**Matching a required volume per atom of Si7Ge (Amm2) through the strain along [001] under uniaxial stress**

This search looked for the strain along [001] under uniaxial stress that gave Si7Ge (Amm2) a volume per atom of 20.40 Å³, within 0.01 Å³. The volume per atom was calculated with Tersoff, using LAMMPS. The only settings at which runs could be carried out were -0.5, 0, +0.5 and +1 %.

The first setting tried was 0 %, and the result was 20.34 Å³. At this point the value was too low. From physics, stretching a crystal usually gives it more volume. Following this, +1 % was run next and gave 20.40 Å³. The result was within the tolerance, and the search ended here after two runs.